### Control of the minimum direct gap of Al3GaIn2P2N4 (P1) through the biaxial strain in the (001) plane

We sought the biaxial strain in the (001) plane at which the minimum direct gap of Al3GaIn2P2N4 (P1) reaches 1.04 eV, within 0.03 eV. The minimum direct gap was calculated with rev-vdW-DF2 in CP2K. Before these calculations, the structures were relaxed with PBE. Only 0, +1.2, +2.4 and +3.6 % are available as settings for the runs.

The run at 0 % gives 1.41 eV.

Since the first run used an extreme setting and came out too high, the search could only continue in one direction. +1.2 % was next and gave 1.24 eV.

The linear estimate is +2.6 %. The nearest setting we can use is +2.4 %. It gives 1.05 eV.

The result is close enough to 1.04 eV, so no further runs were needed.